For ScGaN2 (P3m1), the aim is to find the shear strain between [11-20] and [0001] at which the band gap comes to 2.45 eV within 0.01 eV. Calculations with PBE, carried out in VASP, settle the matter. It should be said that the structures were not relaxed in these calculations but had been relaxed beforehand with PBEsol. Runs are possible at no settings other than 0, +1.8, +3.6 and +5.4 %, so the question can be answered only to within the spacing of this set.

We begin at 0 %, where the calculation gives 2.47 eV. The search began at an end of the available settings, where the result proved too high. With every remaining option on the opposite side, the natural next step was +1.8 %, and it produced 2.45 eV. This meets the target: at +1.8 % the result is 2.45 eV, after two runs in all.